**Finding the biaxial strain in the (010) plane that gives ScAlN2 (C2/m) a set minimum optical phonon frequency**

Unnamed-code calculations with PBEsol guide the search. The target is a minimum optical phonon frequency of 185.78 cm⁻¹ for ScAlN2 (C2/m), within 4.00 cm⁻¹. We vary the biaxial strain in the (010) plane. Only a fixed set of settings is available: -1.6, -0.8, 0, +0.8 and +1.6 %.

Run one uses 0 % and yields 217.44 cm⁻¹. The value is too high. One run does not show which way to go, so we try +0.8 %. It gives 185.81 cm⁻¹. This is close enough. We end the search here.